# Locating the pressure at which YB2 (P6/mmm) attains a target Debye temperature

For YB2 (P6/mmm), we seek the pressure that yields a Debye temperature of 774.6 K to within 2.0 K, by means of PET-OMAD-S calculations in UPET. The search is restricted to the discrete settings 0, 4, 8 and 12 GPa.

At 0 GPa, the first run returns 745.6 K.

The starting setting lay at the end of the available range and produced a value that was too low. Only settings on one side are thus admissible, and 8 GPa, tested next, gives 773.5 K.

As this matches 774.6 K within the tolerance, the procedure is complete after two runs.